### Search over biaxial strain in the (100) plane for a target density in Co3Ni3Cu2 (Pmm2)

At which biaxial strain in the (100) plane does the density of Co3Ni3Cu2 (Pmm2) come to 9.13 g/cm³, within 0.02 g/cm³? This is determined by calculations with PBEsol in VASP 6.6.1. The search is confined to -1, 0, +1 and +2 %, since runs are possible at these settings only.

At 0 %, the first calculation yields 9.38 g/cm³.

The result so far is too high, and stretching a crystal usually lowers its density. On that basis the search continues with +2 %, which returns 9.13 g/cm³.

That meets the target of 9.13 g/cm³ within the set tolerance, so no further runs are needed.